This search concerns Zr2HfTiO8 (I-42m) and its uniaxial stress. The target is -4.860 GPa, with a tolerance of 0.500 GPa. The setting to vary is the strain along [001] under uniaxial stress, and the runs use PET-MAD-S 1.6 in UPET. The available settings are limited to -1.6, -0.8, +0.8 and +1.6 %.

The first run is at +1.6 %. It gives 4.451 GPa. At this point the value is too high. The relevant fact is that more stretching needs more tensile stress. This points to +0.8 % as the next setting. The run gives 2.408 GPa.

Drawing a straight line through the last two results gives about -2.05 % for the target. The nearest setting available is -1.6 %. It yields -4.770 GPa. The result lies within the tolerance. The search took three runs in total.